The task is to find a crystal with a longitudinal speed of sound of 12.4 km/s, within 0.2 km/s, among 10 crystals of two elements. Each candidate is calculated separately with SCAN in GPAW 26.7.0.

The mean nearest-neighbour distance of each candidate has been calculated before. The table that follows reports these results.

| candidate | structure | mean nearest-neighbour distance (Å) |
|---|---|---|
| InP | wurtzite | 2.546 |
| LiCl | rock salt | 2.556 |
| SnC | zinc blende | 2.182 |
| GaP | wurtzite | 2.369 |
| LiF | rock salt | 2.006 |
| SiC | zinc blende | 1.888 |
| LiBr | rock salt | 2.741 |
| PbS | rock salt | 2.976 |
| SnS | rock salt | 2.901 |
| LiI | rock salt | 3.010 |

Among crystals of two elements, a larger mean nearest-neighbour distance has in earlier results mostly gone together with a lower longitudinal speed of sound. The search draws on this tendency.

1. For LiI, the first candidate, the calculation yields 3.2 km/s.
2. This is too low, so a crystal with a smaller mean nearest-neighbour distance comes next. It is SiC, with a mean nearest-neighbour distance of 1.888 Å, and it gives 12.4 km/s.

This lies within the tolerance. This crystal is the one that was sought.